Which of the crystals of three elements reaches the wanted transverse speed of sound

Out of 11 crystals of three elements, one with a transverse speed of sound of 3.70 km/s is sought, within 0.10 km/s. Each candidate is calculated in turn with SevenNet-l3i5 in SevenNet 0.13.0.

Known values of the volume per atom, from earlier calculations, are listed for each candidate below.

| candidate | structure | volume per atom (Å³) |
|---|---|---|
| TaAl2Cu | P4/mmm | 14.85 |
| B5SbAs4 | R3m | 14.71 |
| GaBiO4 | P3_121 | 17.12 |
| ScAl3O6 | Cm | 10.57 |
| AlInS3 | R32 | 20.19 |
| Zr2HfN3 | C2/m | 12.08 |
| SiTeS | I2_12_12_1 | 29.45 |
| LuTaO4 | Cmc2_1 | 13.40 |
| ReW3O12 | P4/mmm | 14.22 |
| TaNbC2 | Pmma | 11.35 |
| Nb2BC | R-3m | 11.93 |

Previous results for crystals of three elements suggest a link: a larger volume per atom mostly comes with a lower transverse speed of sound. The choice of candidates follows this.

B5SbAs4 is calculated first. The result is 3.35 km/s. The result is below the target. A crystal with a smaller volume per atom is next, LuTaO4 at 13.40 Å³, and it gives 2.48 km/s. The result for LuTaO4 moved away from the target, against the rule of thumb. So the volume per atom is not all that counts. The search goes on. Since the value is too low, ScAl3O6 is chosen next for its smaller volume per atom, 10.57 Å³. It gives 4.82 km/s. Joining the last two results by a straight line suggests a volume per atom of about 11.92 Å³. Nb2BC, at 11.93 Å³, is the nearest remaining candidate and gives 4.66 km/s. Since the value is too high, Zr2HfN3 is chosen next for its larger volume per atom, 12.08 Å³. It gives 3.66 km/s. This is the crystal the search was aiming for.